HgSO4 (F-43m): choosing the pressure to reach a given density

I searched for the pressure at which the calculated density of HgSO4 (F-43m) equals 3.309 g/cm³ within 0.020 g/cm³. All runs used PBE in VASP 6.6.1. Only a fixed set of settings could be run, namely 0, 2, 4, 6 and 8 GPa.

The first run, at 0 GPa, gave 3.203 g/cm³. The last result was too low, and because pressure raises the density, the following run used 2 GPa. It returned 3.318 g/cm³. This falls within the tolerance, and the search was complete. Between the runs, the value of 3.309 g/cm³ would be met exactly at roughly 1.84 GPa.